For AlInP2 (P-4m2), the strain along [001] under uniaxial stress giving a volume per atom of 23.49 Å³ (within 0.01 Å³) is determined by a series of SevenNet-0 runs in SevenNet 0.13.0. Calculations are available for -1, -0.5, 0, +0.5 and +1 % only.

The first calculation, at -1 %, results in 23.38 Å³. So far the value is too low. 0 % is tried next, since stretching a crystal usually gives it more volume. It gives 23.45 Å³. The target is estimated at about +0.57 % by a straight line through the last two points. A run at +0.5 %, the nearest available setting, gives 23.49 Å³. This is within the tolerance, and the search is ended.